In this example we had 11 crystals of space group P3m1 that contain mercury and wanted to find one with a mean nearest-neighbour distance of 2.93 Å, within 0.02 Å. We calculated the mean nearest-neighbour distance with PBE in VASP 6.6.1, one candidate at a time. To guide the search, we used the mean atomic mass, which was already known for all candidates. The table below gives it.

\begin{tabular}{lr}
\hline
candidate & mean atomic mass (u) \\
\hline
MgHgO2 & 64.22 \\
Ag4Hg2BrCl5 & 90.82 \\
Zn2HgTe2S & 103.10 \\
Zn2CdHg3S6 & 86.44 \\
Ag5Hg & 123.32 \\
MgZn5Hg2Te8 & 110.82 \\
MgHg7O8 & 97.28 \\
ZnCdHgS3 & 79.09 \\
Zn2Cd2HgSe5 & 95.10 \\
ZnCd2HgS4 & 77.38 \\
Zn3Be2Hg3S8 & 67.03 \\
\hline
\end{tabular}

Our choice was guided by earlier results for crystals of space group P3m1 that contain mercury. In those, a higher mean atomic mass had mostly come with a larger mean nearest-neighbour distance.

We began with MgHgO2 and obtained a mean nearest-neighbour distance of 2.05 Å. We were below the target. Following the rule of thumb, we tried Ag5Hg, whose mean atomic mass of 123.32 u is higher. The result was 2.92 Å. Its result fell within the tolerance of the target, and we ended the search after two runs.